A target maximum zone-centre phonon frequency without LO shift among crystals that contain lead

The task is to pick, from 15 crystals that contain lead, one with a maximum zone-centre phonon frequency without LO shift of 414.9 cm⁻¹, allowing 20.0 cm⁻¹ either way. The maximum zone-centre phonon frequency without LO shift of each candidate is calculated with MACE-MPA-0 in MACE, one at a time.

The following table gives, for each candidate, the bulk modulus found in earlier calculations.

<table>
<tr><th>candidate</th><th>bulk modulus (GPa)</th></tr>
<tr><td>LuTaPb2O6 (R3)</td><td>110.6</td></tr>
<tr><td>PbGeO3 (R32)</td><td>125.7</td></tr>
<tr><td>Pb4Te2SeS (P2/m)</td><td>41.6</td></tr>
<tr><td>TaRuPb2O6 (P4/mmm)</td><td>167.7</td></tr>
<tr><td>Ca2TiPbO6 (P4/mmm)</td><td>146.3</td></tr>
<tr><td>PbBiO2 (P6_3/mmc)</td><td>70.0</td></tr>
<tr><td>HfTi2Pb3O9 (Pmm2)</td><td>70.2</td></tr>
<tr><td>Ge4Pb (I-4m2)</td><td>49.4</td></tr>
<tr><td>BaMnPbSb (Imm2)</td><td>35.6</td></tr>
<tr><td>SnPb3O6 (R-3)</td><td>93.3</td></tr>
<tr><td>SrHf2PbO6 (P4/mmm)</td><td>168.2</td></tr>
<tr><td>SrHf2PbS6 (Amm2)</td><td>53.1</td></tr>
<tr><td>SnPb2Te4 (Ama2)</td><td>15.3</td></tr>
<tr><td>TiSiPb2O6 (Fm-3m)</td><td>187.4</td></tr>
<tr><td>Si5Pb3 (Amm2)</td><td>45.5</td></tr>
</table>

Our choice was guided by earlier results for crystals that contain lead, which show that those with a higher bulk modulus mostly also have a higher maximum zone-centre phonon frequency without LO shift. Our first choice is Ge4Pb, with a calculated maximum zone-centre phonon frequency without LO shift of 241.0 cm⁻¹. Since we are below the target, we look for a higher bulk modulus. For HfTi2Pb3O9 it is 70.2 GPa, and the result is 719.5 cm⁻¹. From a linear estimate based on the last two results, a bulk modulus of about 57.0 GPa should reach the target. The best match left is SrHf2PbS6, at 53.1 GPa, which gives 383.3 cm⁻¹. We need to bring the value up, so the next crystal should have a higher bulk modulus. We pick PbBiO2 (70.0 GPa) and get 431.5 cm⁻¹. With this result the crystal meets the requirement, and the search stops.